**Tuning the volume per atom of Ga5BAs6 (P3m1) through the biaxial strain in the (10-10) plane**

We now ask at which biaxial strain in the (10-10) plane the volume per atom of Ga5BAs6 (P3m1) reaches 21.44 Å³, to within 0.07 Å³, and we answer this with calculations using SevenNet-l3i5 in SevenNet. Here the choice is limited: a run can be performed at -3, -1.5, 0, +1.5 and +3 %, and at no other setting.

The search opens with a run at -1.5 %, which gives 21.74 Å³. To correct a value that is too high, we use the fact that stretching a crystal usually gives it more volume. It points to -3 % as the next setting, for which we find 21.41 Å³. The result therefore lies close enough to the target of 21.44 Å³, and we stop after two runs.